Which of 14 crystals of space group R-3 has a mean nearest-neighbour distance of 2.60 Å, within a tolerance of 0.02 Å? To answer this, the mean nearest-neighbour distance of individual candidates is calculated in turn with LDA in VASP 6.6.1.

Each candidate is listed below together with its mean atomic mass, which is already known.

| candidate | mean atomic mass (u) |
|---|---|
| TiSn2Se6 | 84.35 |
| AlGa3O6 | 33.21 |
| MnCoC2O6 | 23.39 |
| GaInO3 | 46.51 |
| MgSnO3 | 38.20 |
| LiAsO3 | 25.97 |
| LiAlC2O6 | 15.39 |
| MgSiO3 | 20.08 |
| AlAgC2O6 | 25.49 |
| Na2TaNbO6 | 41.58 |
| CuSnO3 | 46.05 |
| Lu6AlGaO12 | 66.93 |
| Sc3AlO6 | 25.78 |
| AuRuC2O6 | 41.81 |

The choice of candidates draws on earlier results for crystals of space group R-3, which indicate that a higher mean atomic mass mostly goes together with a larger mean nearest-neighbour distance.

As the first candidate, AuRuC2O6 is calculated, yielding a mean nearest-neighbour distance of 1.47 Å. To raise the result, a candidate with a higher mean atomic mass is selected, namely TiSn2Se6 (84.35 u). It yields 2.59 Å. As this value is within the tolerance of the target, the search is concluded, and this crystal is the one sought.